At which pressure does the density of Nb2Se5 (I4/mmm) reach 3.58 g/cm³, within 0.02 g/cm³? I answer this with RPBE calculations in SIESTA 5.4.2. The settings I can compute are limited to 0, 1, 2, 3 and 4 GPa.

The first run, at 1 GPa, gives 3.38 g/cm³. The value so far is too low. Since pressure raises the density, I moved to 2 GPa, which gives 3.48 g/cm³. Drawing a straight line through the last two results puts the target near 3.0 GPa. At 3 GPa, the nearest setting, I obtain 3.59 g/cm³. The value is close enough to 3.58 g/cm³, so I end the search after three runs.